Among 11 crystals of space group P-1, a crystal with a density of 4.985 g/cm³, within 0.400 g/cm³, was sought. The density was calculated for one candidate at a time with r2SCAN in the unnamed code.

The following table lists the known mean atomic mass of each candidate.

```
candidate     mean atomic mass (u)
RbKAs2F12                     31.4
Ta2NbWO8                      63.9
Li4SeSO8                      19.1
ZrHfPb4                      183.1
CuPbAsO4                      58.5
KLi3PbO4                      36.8
Si4GeC                        32.8
Ga3PN2                        44.7
Ba2NaCu2AgO4                  59.7
Ta2NbVSe8                     94.8
ZrTa8Nb                      163.2
```

Earlier results for crystals of space group P-1 show that those with a higher mean atomic mass mostly have a higher density. This trend guided the choice of candidates.

The search starts with RbKAs2F12, which gives 3.609 g/cm³.

This is below the target, so a crystal with a higher mean atomic mass was chosen next: CuPbAsO4, whose mean atomic mass is 58.5 u. It gives 6.340 g/cm³.

A straight line through the last two points reaches the target at a mean atomic mass of about 45.1 u. Among the candidates not yet calculated, Ga3PN2 (44.7 u) is closest and yields 5.182 g/cm³.

This crystal meets the criterion, and the search stops here.